We search for the biaxial strain in the (110) plane at which the strain normal to the plane of C (Ia-3) reaches 0.13 % within 0.02 %, using PBEsol calculations in VASP. The available settings are limited to -2.4, -1.2, +1.2 and +2.4 %.

The search begins at +1.2 %, which gives -0.11 %.
The current value is too low. Since a crystal that is stretched in a plane usually gets thinner across it, the next run uses -1.2 % and gives 0.13 %.
The result meets the target of 0.13 % within the tolerance, so the search stops after two runs.